Here the question is which of 14 crystals of space group P3m1 that contain phosphorus has a maximum zone-centre phonon frequency without LO shift of 316 cm⁻¹, within 10 cm⁻¹. To answer it, I calculate the maximum zone-centre phonon frequency without LO shift with PBEsol in VASP, one crystal at a time. Earlier calculations give the bulk modulus of each candidate, listed in the table below.

| candidate | bulk modulus (GPa) |
|---|---|
| MgZnPI | 30.80 |
| NaLi5P2 | 36.76 |
| Al4Ga2As5P | 73.73 |
| Al3Ga3AsP5 | 83.02 |
| GaB2As2P | 108.41 |
| In3As2P | 58.98 |
| In6SbAs3P2 | 55.44 |
| AlGa3SbP3 | 71.32 |
| Al4PN3 | 151.15 |
| AlSb2P2N | 62.43 |
| AlGaIn4P6 | 71.30 |
| AlGa3P2N2 | 115.01 |
| AlIn2P3 | 72.50 |
| SrMg2AsP | 54.20 |

I choose the next candidate using a trend from earlier results: in crystals of space group P3m1 that contain phosphorus, a higher bulk modulus mostly comes with a higher maximum zone-centre phonon frequency without LO shift. I begin the search with Al3Ga3AsP5 and obtain a maximum zone-centre phonon frequency without LO shift of 461 cm⁻¹. To bring the value down, I go to a crystal with a lower bulk modulus: In6SbAs3P2 (55.44 GPa). It gives 309 cm⁻¹. With this crystal I have found the one with 316 cm⁻¹, after two runs in all.